**Search for a target effective hole mass among crystals of four elements**

I look among 8 crystals of four elements for one with an effective hole mass of 0.61 mₑ, to within 0.09 mₑ. Each candidate is calculated in turn with PBE in the unnamed plane-wave code.

For each candidate the band gap is already known from earlier calculations, as follows.

```json
[
  {"candidate": "La4MgS6O", "structure": "P6_3mc", "band gap (eV)": 2.737},
  {"candidate": "Sc2AlInN4", "structure": "Cm", "band gap (eV)": 1.328},
  {"candidate": "ZrSiN2O", "structure": "P2_1", "band gap (eV)": 3.144},
  {"candidate": "AlGa4InN6", "structure": "Cm", "band gap (eV)": 1.531},
  {"candidate": "Zn3Be2Te3Se2", "structure": "R3m", "band gap (eV)": 0.821},
  {"candidate": "Cs2Ge2I3Cl3", "structure": "P-4m2", "band gap (eV)": 0.782},
  {"candidate": "AlGaSiO5", "structure": "Pc", "band gap (eV)": 3.814},
  {"candidate": "CdPb4Te2Se3", "structure": "Cm", "band gap (eV)": 0.636}
]
```

Among crystals of four elements, a larger band gap has mostly gone with a larger effective hole mass in earlier results, so I let the band gap guide my choice. I begin with Cs2Ge2I3Cl3 and get 0.09 mₑ. Since the value is too low, I pick AlGa4InN6, whose band gap is larger at 1.531 eV. Result: 0.43 mₑ. Too low, so next a crystal with a larger band gap: La4MgS6O, at 2.737 eV. It gives 0.86 mₑ. No match found. I made three runs in total. The data so far and the search rule suggest the crystal should have a band gap from 1.531 eV to 2.737 eV, but every candidate left untried falls outside that range. The closest was AlGa4InN6 (0.43 mₑ).